# Locating the strain along [010] under uniaxial stress at which Al8SbAs7 (Pm) attains a prescribed mean nearest-neighbour distance

This section follows a search for the strain along [010] under uniaxial stress that gives Al8SbAs7 (Pm) a mean nearest-neighbour distance of 2.4701 Å, within 0.0004 Å, the mean nearest-neighbour distance being calculated with r2SCAN in VASP. Runs are possible at no settings other than -2.4, -1.2, 0, +1.2 and +2.4 %, so the question can be answered only to within the spacing of this set.

Starting at -2.4 %, one obtains 2.4573 Å. It is known that stretching a crystal usually moves its atoms apart. With the current value too low, this fixes the side on which the search must continue, and the run with -1.2 % returned 2.4636 Å. On a linear estimate based on the last two runs the target lies at roughly 0.0 %. Of the settings available, 0 % comes closest, and there the result is 2.4683 Å. The direction was right but the step too small, so the next run is made further on, at +1.2 %, and gives 2.4703 Å. The result falls within the tolerance of the target, and the search is complete after four runs.